Which of 9 crystals of space group P-3m1 has a Fermi velocity of 2.8 ×10⁵ m/s, within 0.1 ×10⁵ m/s? This is found by calculations with AM05 in VASP 6.6.1, one candidate at a time. The crystal structures were relaxed beforehand with PBE. This is a different method. The table below gives the known mean atomic mass of every candidate.

```
candidate,mean atomic mass (u)
MnCrSb2,87.61
HfRuN2,76.89
TiFeS2,41.96
HfWN2,97.59
MnCrP2,42.22
HfVN2,64.36
MnCrAs2,64.19
HfTiN2,63.59
HfMoN2,75.61
```

Earlier results for crystals of space group P-3m1 show that those with a higher mean atomic mass mostly have a higher Fermi velocity. This is used to guide the choice. The search begins with MnCrAs2. It gives 3.4 ×10⁵ m/s. This is too high. So a crystal with a lower mean atomic mass is taken next: TiFeS2, with 41.96 u. It gives 2.3 ×10⁵ m/s. The value is too low. The next candidate, HfTiN2, has a higher mean atomic mass (63.59 u). For it, 4.1 ×10⁵ m/s is obtained. The last two results are joined by a straight line. It meets the target near a mean atomic mass of 47.97 u. So MnCrP2 is taken, at 42.22 u, and gives 2.8 ×10⁵ m/s. This crystal meets the requirement. The search is finished after four runs.